In this section I look among 11 selenium-doped crystals for one whose substitution energy is -0.61 eV, to within 0.05 eV. Each candidate was calculated in turn with PET-OMAD-S+D3(BJ), using UPET.

From earlier calculations, the change in volume per atom of each candidate is already known. I list these values in the following table.

```
candidate   crystal structure                      defect  change in volume (%)
AlAs                 wurtzite  Se-doped, cell of 36 atoms                  -0.2
AlGa2As2P                Imm2  Se-doped, cell of 30 atoms                   0.2
Sb2Te2S                  P3m1  Se-doped, cell of 45 atoms                   0.4
MgZnCdTe3              P6_3mc  Se-doped, cell of 36 atoms                  -1.2
MgZn5Te3S3               P3m1  Se-doped, cell of 36 atoms                   0.7
In2AsP                  P-4m2  Se-doped, cell of 24 atoms                   1.5
CuInS2                  I-42d  Se-doped, cell of 32 atoms                   1.7
CdS               zinc blende  Se-doped, cell of 32 atoms                   0.8
WMo3S8                   Pmm2  Se-doped, cell of 24 atoms                   1.0
AlP               zinc blende  Se-doped, cell of 54 atoms                   0.3
GaIn2As3                I-4m2  Se-doped, cell of 30 atoms                   0.4
```

In earlier results for selenium-doped crystals, the change in volume per atom and the substitution energy have mostly risen together, a larger change in volume per atom going with a higher substitution energy. I follow this trend in picking the next candidate.

A first calculation, for Se-doped AlGa2As2P, gives -0.43 eV. As the value is too high, I went on to Se-doped AlAs, whose change in volume per atom of -0.2 % is smaller. The calculation gives -0.58 eV. This is the crystal I was looking for, so the search ends here, after two runs.